The aim is to find the thickness of a film with (11-20) faces that gives AlBN2 (P3m1) an electron affinity of 3.1 eV, to within 0.1 eV. Runs with LDA in VASP settle the question. The structures used here come from an earlier relaxation with PBEsol. Runs are available only at the following settings: 4.3, 5.7, 7.1 and 8.6 Å.

Starting at 4.3 Å, the calculation gives 3.4 eV.

Since the first value, taken at one end of the available settings, was too high, the remaining candidates all lie on a single side. Next comes 5.7 Å, and it gives 3.1 eV. That is within the tolerance of the target, so the search ends after two runs in total.